The question was which of 11 crystals of four elements has a shear modulus of 129.5 GPa, within 4.0 GPa. I calculated the shear modulus one candidate at a time with PET-OMat-S in UPET 0.3.1. The table below collects the mean nearest-neighbour distance of the candidates from earlier calculations.

```
candidate,mean nearest-neighbour distance (Å)
Zr2Hf2NbN5 (R-3m),2.2477
NbVCrN3 (P-62c),1.9442
Cu2Ag3PdSn2 (Pm),2.8101
TiRuBi2O6 (R-3),2.0814
AlInAsP (Pmn2_1),2.4486
Ba2Pd4Si3P (P4mm),2.7014
MnFeNi3Ir3 (P-4m2),2.5877
Hf5WMo2N8 (Pm),2.2228
Ga2In2SbAs3 (R3m),2.5837
Zn3Cd3Te5Se (Cm),2.6842
ZrTaInC (P-6m2),2.4462
```

The guide here was a trend from earlier results for crystals of four elements, in which a larger mean nearest-neighbour distance mostly comes with a lower shear modulus. Hf5WMo2N8 came first and gave 190.5 GPa. With the result too high, Ga2In2SbAs3 came next because of its larger mean nearest-neighbour distance (2.5837 Å). It gave 23.8 GPa. A straight line through the last two results puts the target at a mean nearest-neighbour distance of about 2.3549 Å. Of the candidates left, ZrTaInC comes nearest (2.4462 Å), and it gave 81.9 GPa. Drawing a straight line through the last two points suggests a mean nearest-neighbour distance of roughly 2.3335 Å. The closest remaining candidate is Zr2Hf2NbN5, at 2.2477 Å, which gave 131.2 GPa. That matches the target of 129.5 GPa, so the search among the crystals ended here after four runs.